Calculations with PET-OMAD-S in UPET are used to find the biaxial strain in the (001) plane that brings the volume per atom of TiGeO4 (P-42_1m) to 10.099 Å³ within 0.020 Å³. Only the following settings can be evaluated: -1.6, -0.8, 0, +0.8 and +1.6 %.

The first run, at 0 %, gives 9.880 Å³. The value so far is too low. Since stretching a crystal usually gives it more volume, the next run uses +1.6 %, which gives 10.092 Å³. This is within the tolerance of the target, and the search ends.